# Worked exercise: finding the biaxial strain in the (001) plane that gives SiO2 (rutile) a chosen mean nearest-neighbour distance

The mean nearest-neighbour distance of SiO2 (rutile) depends on the biaxial strain in the (001) plane. We look for the biaxial strain in the (001) plane at which it equals 1.7666 Å, within 0.0006 Å. All runs use PBE in CP2K. Only the settings -1.5, 0, +1.5 and +3 % are available for the calculations.

We begin at -1.5 %. The result is 1.7777 Å.

The first setting lies at the end of the range. Its value is too high. So the search continues on the one side that is left, with 0 %. This gives 1.7748 Å.

From the last two points, a straight line predicts the target at roughly +4.2 %. We choose +3 %, which is closest. The result is 1.7667 Å.

That is close enough to 1.7666 Å. No further run is needed.